Search over biaxial strain in the (0001) plane for a chosen band gap of WMoSe2S2 (P3m1)

Target: a band gap of 0.331 eV for WMoSe2S2 (P3m1), within 0.040 eV. Setting varied: biaxial strain in the (0001) plane. Each run is calculated with optB88-vdW in Quantum ESPRESSO. The crystal structures were relaxed beforehand with a different method, PBE+D3(BJ). The workflow accepts 0, +1.5, +3 and +4.5 % as settings and no others.

The initial run is made at 0 % and gives 0.718 eV. With the first run at an end of the range and its value too high, only one direction is left to explore. The workflow continues with +1.5 %: 0.695 eV. The last step was in the right direction but short of the target. The run at +3 % yields 0.454 eV. Not far enough yet, so the search continues in the same direction to +4.5 %, which gives 0.240 eV. Between +3 % and +4.5 % the result passes the target of 0.331 eV, but both values stay outside the tolerance and no further setting is available. The best result is 0.240 eV, at +4.5 %. A straight line through the two results reaches the target at about +3.9 %.